The aim is a volume per atom of 30.93 Å³ for Ge2BiSbTe5 (R3m), within 0.03 Å³. The biaxial strain in the (0001) plane required is searched for with rev-vdW-DF2 in VASP. Calculations are available for -1.5, -1, -0.5 and 0 % only.

The first calculation, at 0 %, results in 31.28 Å³.

So far the value is too high. −1 % is tried next, since stretching a crystal usually gives it more volume. It gives 30.92 Å³.

The target of 30.93 Å³ is met within the tolerance, and the search is stopped.